Screening of crystals of space group P6/mmm for volume per atom

Calculations with PBE in the unnamed code, made for one candidate at a time, are used to identify which of 9 crystals of space group P6/mmm has a volume per atom of 6.113 Å³, within 0.400 Å³. The table below gives the mean atomic mass of each candidate, which is available in advance.

| candidate | mean atomic mass (u) |
|---|---|
| Bi2S | 150 |
| ZrB | 51 |
| Co4Ge | 62 |
| RuS2 | 55 |
| TiH4 | 10 |
| IrMo2 | 128 |
| CaCu3C2 | 42 |
| NbAl2B3 | 30 |
| B5O | 12 |

Previous results show a trend within crystals of space group P6/mmm: a higher mean atomic mass mostly goes with a larger volume per atom. The search uses this to choose.

Calculation begins with CaCu3C2, which gives 11.789 Å³.

Too high a result leads to TiH4, a candidate with a lower mean atomic mass (10 u). The calculation gives 6.164 Å³.

That crystal meets the target of 6.113 Å³, and the search stops here.